This section looks for a density of 12.14 g/cm³, within 0.30 g/cm³, among 9 crystals of space group C2/m that contain platinum. We compute the density of each candidate separately, with PBE in CP2K. For all candidates, the mean atomic mass is known in advance. It is given below.

```
candidate	mean atomic mass (u)
Pt3Ge	164.5
MgPtSe2	94.3
MgHf4Pt	155.6
Rb4PdPtC4	69.1
Fe2PdPt	103.3
Hf4ZnPt	162.4
Pt4SiGe	146.8
Zn5Ni4Pt	75.7
Hf4CdPt	170.2
```

Earlier work on crystals of space group C2/m that contain platinum shows a trend. A higher mean atomic mass mostly comes with a higher density. The next candidate is chosen with this in mind.

First comes Pt3Ge. Its result is 17.33 g/cm³. This lies above the target. We therefore try Fe2PdPt, whose mean atomic mass is lower, at 103.3 u. Its result is 12.12 g/cm³. With 12.12 g/cm³, Fe2PdPt meets the target. The search ends after two runs.